**Screening films with (100) faces for a given ionisation energy**

Target: ionisation energy = 5.916 eV ± 0.060 eV. Candidates: 9 films with (100) faces. Method: HSE06@PBE in GPAW 26.7.0, one candidate per run. All calculations use structures previously relaxed with PBEsol. Values of band gap for the candidates, from earlier calculations:

| candidate | crystal structure | film | band gap (eV) |
|---|---|---|---|
| GaAlP2(100) | Pmn2_1 | 7.7 Å | 2.60 |
| K2PtH4(100) | I4/mmm | 8.5 Å | 3.84 |
| LiGaSeS(100) | Pmn2_1 | 7.8 Å | 3.12 |
| NaLiAl2Se4(100) | C222_1 | 9.1 Å | 2.04 |
| NaLaCd4P4(100) | P2/m | 21.0 Å | 1.55 |
| LiSiNO(100) | Pca2_1 | 5.2 Å | 4.81 |
| MgAs2O6(100) | P4_2/mnm | 8.9 Å | 3.45 |
| Zn6Te5Se(100) | C2 | 6.4 Å | 2.31 |
| Al2GaAs2P(100) | Imm2 | 4.0 Å | 2.58 |

For films with (100) faces, earlier results indicate that the ionisation energy is mostly higher where the band gap is larger. The search uses this as a guide.

Zn6Te5Se(100) is calculated first. Its ionisation energy is 5.830 eV. Too low. Next: Al2GaAs2P(100), with a larger band gap (2.58 eV). Result: 5.973 eV. With this result the crystal matches the target of 5.916 eV within the tolerance, and the search stops.